I need the biaxial strain in the (0001) plane at which MoS2 (R3m) has a minimum direct gap of 2.18 eV, with a tolerance of 0.01 eV. To find it I ran HSE06@PBE calculations in GPAW 26.7.0 at several settings. The crystal structures were relaxed beforehand with PBE+D3(BJ). The settings open to me are 0, +0.75, +1.5 and +2.25 %. Nothing in between can be run.

My first setting was 0 %, which gives 2.28 eV. The first run was at the end of the setting range, and its value was too high. With only one direction left, I moved to +0.75 %, which gave 2.18 eV. This meets the target: at +0.75 % the result is 2.18 eV. The search took two runs.